The target is a lattice parameter c of 11.266 Å for Sc2ZnSnO6 (P-6m2), with a tolerance of 0.010 Å. The pressure is varied between runs, each calculated with PBEsol in GPAW. At settings other than 0, 2, 4 and 8 GPa, no runs could be done.

A first run is made at 0 GPa. It gives 11.401 Å. It is known that pressure usually shortens the lattice parameters. With the current value too high, the search therefore moves to 2 GPa, where the result is 11.335 Å.

Drawing a straight line through the two most recent results gives an estimate of about 4.1 GPa. At the nearest available setting, 4 GPa, the value is 11.273 Å. This lies within the tolerance, and the search ends after three runs.